## Matching a required maximum zone-centre phonon frequency without LO shift within a set of crystals of space group Amm2

We now seek, among 10 crystals of space group Amm2, a crystal with a maximum zone-centre phonon frequency without LO shift of 678 cm⁻¹, allowing 10 cm⁻¹. The maximum zone-centre phonon frequency without LO shift is obtained with MACE-MPA-0+D3(BJ) in MACE 0.3.16 for one candidate after another. Previous calculations provide the bulk modulus for all candidates. They are shown in the table that follows.

\begin{tabular}{lr}
\hline
candidate & bulk modulus (GPa) \\
\hline
MgSn3O4 & 43 \\
Sc4ZrHfO10 & 162 \\
La2I3Cl3 & 25 \\
RbScHf2O6 & 138 \\
SrZr2PbO6 & 125 \\
Ba2TiPbO6 & 96 \\
Sr2HfTiO6 & 147 \\
KScHf2O6 & 141 \\
KScZr2O6 & 129 \\
CsScHf2O6 & 136 \\
\hline
\end{tabular}

Earlier results for crystals of space group Amm2 show that those with a higher bulk modulus mostly have a higher maximum zone-centre phonon frequency without LO shift. This guides the choice of the next candidate.

We begin with CsScHf2O6 and obtain 768 cm⁻¹.

Too high. Following the rule of thumb, we choose SrZr2PbO6, whose bulk modulus of 125 GPa is lower, and find 742 cm⁻¹.

Joining the last two results by a straight line, we expect the target at a bulk modulus of about 98 GPa. Among those left, Ba2TiPbO6 (96 GPa) is nearest and gives 672 cm⁻¹.

With this, the crystal that matches the target of 678 cm⁻¹ has been found.